# Pressure required for a target lattice parameter c in ZrW2Mo (P2/m)

The task is to find the pressure at which the lattice parameter c of ZrW2Mo (P2/m) reaches 5.27 Å, within 0.01 Å. This is determined by calculations with PBE in GPAW. Settings other than 0, 5, 10 and 20 GPa cannot be run.

At 20 GPa, the calculated value is 5.21 Å. The current result is too low. Since pressure usually shortens the lattice parameters, the next run uses 5 GPa, on the side this indicates. It gives 5.30 Å.

A linear estimate from the last two points puts the target near 10.0 GPa. The run at 10 GPa, the closest available setting, gives 5.27 Å. This is within the tolerance, and the search ends.